Runs at different values of the share of Si replaced by Ga were performed with HSE06 in the unnamed plane-wave code in order to bring the density of states near the Fermi level of HfSi2 (Cmcm) to 0.140 states/eV per atom, within 0.004 states/eV per atom. The structures used here were obtained from a previous relaxation with r2SCAN. Runs are possible at 0, 2.78, 5 and 12.5 % only, and no other settings were considered.

A first run at 0 % gives 0.226 states/eV per atom. Since the value at the extreme setting used first was too high, the search was continued on the only remaining side, with 5 %. A value of 0.181 states/eV per atom was obtained. A linear estimate from the last two runs places the target at about 9.6 %. The calculation is therefore performed at 12.5 %, the closest available setting, and yields 0.140 states/eV per atom. This is within the tolerance of the target, 0.140 states/eV per atom, and the search was ended after three runs.